Identification of a crystal of prescribed transverse speed of sound among crystals of three elements

Calculations with r2SCAN+rVV10 in VASP 6.6.1 were performed for one candidate at a time, in order to identify among 11 crystals of three elements one whose transverse speed of sound is 3.362 km/s, within 0.050 km/s.

The mean nearest-neighbour distance of each candidate, as known from earlier calculations, is listed in the following table.

```
candidate     structure  mean nearest-neighbour distance (Å)
Cd2SeS            P-4m2                               2.5728
Al3SbAs2          I-4m2                               2.5037
Ga3AsP2            P3m1                               2.3669
GaIn3As4           Pmm2                               2.5436
In4AsN3           P-43m                               2.2521
Sc3PbB            Pm-3m                               2.5283
Sn3Te2Se          P-3m1                               3.0881
TaFeSb     half-Heusler                               2.5573
TiMoN2             Imm2                               2.1494
LuHS             P4/nmm                               2.4267
GeSnN2             R-3m                               2.2921
```

For crystals of three elements, earlier results indicate that the transverse speed of sound is mostly lower where the mean nearest-neighbour distance is larger. This was taken into account when the candidates were chosen.

1. First, LuHS was calculated, yielding a transverse speed of sound of 2.881 km/s.
2. Too low a result led to the choice of a crystal with a smaller mean nearest-neighbour distance, namely GeSnN2 (2.2921 Å), which yielded 3.339 km/s.

At 3.339 km/s, the result for GeSnN2 meets the target, and the search was concluded after two runs.